Sn (bcc): the pressure that gives a wanted volume per atom

We searched for the pressure that brings the volume per atom of Sn (bcc) to 25.354 Å³ within 0.090 Å³, using r2SCAN in GPAW. The calculations are limited to 0, 1.5, 3 and 4.5 GPa.

First result: 26.696 Å³, at 0 GPa. With the value too high and given that pressure lowers the volume per atom, the search continues at 1.5 GPa: 25.986 Å³. A straight line through the last two runs reaches the target near 2.8 GPa. The nearest available setting, 3 GPa, gives 25.379 Å³. That matches 25.354 Å³ within tolerance, so the search stops here, after three runs.